The aim here is a volume per atom of 29.575 Å³ for MgHgPb2As4 (I-4), to within 0.020 Å³, by adjusting the biaxial strain in the (001) plane. Each trial is a calculation with PBEsol in Quantum ESPRESSO 7.5. Only the following settings can be computed: -0.5, 0, +0.5 and +1 %.

The search opens at 0 %, with a result of 29.368 Å³. With the current result too low, physics offers a clear hint: stretching a crystal usually gives it more volume. Following that hint, the search moves to +1 %, which gives 29.583 Å³. This is close enough to the target of 29.575 Å³, so the search stops after two runs. An interpolation between the runs suggests that the value would be exactly 29.575 Å³ at about +0.963 %.